## Picking from crystals of space group P6_3/mmc that contain lead by volume per atom

The aim is a crystal with a volume per atom of 21.17 Å³, within 0.70 Å³, chosen from 13 crystals of space group P6_3/mmc that contain lead. Candidates are calculated one by one with PBE in the unnamed plane-wave code. The table below lists the mean atomic mass of each candidate, which is already known.

| candidate | mean atomic mass (u) |
|---|---|
| PbSe | 143 |
| KAlPb3 | 138 |
| PbTe | 167 |
| WPb3 | 201 |
| CsPbSe3 | 115 |
| NbPbI | 142 |
| PbSb3 | 143 |
| KGe3Pb | 93 |
| PbH2 | 70 |
| Si3Pb | 73 |
| PbS | 120 |
| YPbF3 | 71 |
| Pb | 207 |

Among crystals of space group P6_3/mmc that contain lead, a higher mean atomic mass has mostly gone with a larger volume per atom in earlier results, so I let that steer the search.

Starting with PbTe, I get 43.84 Å³. Too high, then. I move to PbH2, whose mean atomic mass is lower at 70 u, and get 14.26 Å³. From a linear estimate based on the last two results, the target should lie near a mean atomic mass of 93 u. The closest remaining candidate is KGe3Pb (93 u). It gives 30.17 Å³. A linear estimate from the last two runs gives a mean atomic mass of about 80 u. The closest candidate still available is Si3Pb, at 73 u, and it comes out at 21.07 Å³. That meets the target 21.17 Å³ within the tolerance, so the search ends with this crystal.